**Finding the biaxial strain in the (001) plane that gives Ti2Ag (I4/mmm) a chosen volume per atom**

The question is which biaxial strain in the (001) plane brings the volume per atom of Ti2Ag (I4/mmm) to 16.74 Å³, within 0.02 Å³. Runs with PET-OMAD-S in UPET 0.3.1 are used to find it. Only the settings -1.5, 0, +1.5 and +3 % are accessible in the calculations.

Starting at +1.5 %, the calculation returns 16.65 Å³.
It is known that stretching a crystal usually gives it more volume. With the current value too low, this fixes the side on which the next setting lies. The run at +3 % gave 16.75 Å³.
This value is within the tolerance. The search ends after two runs.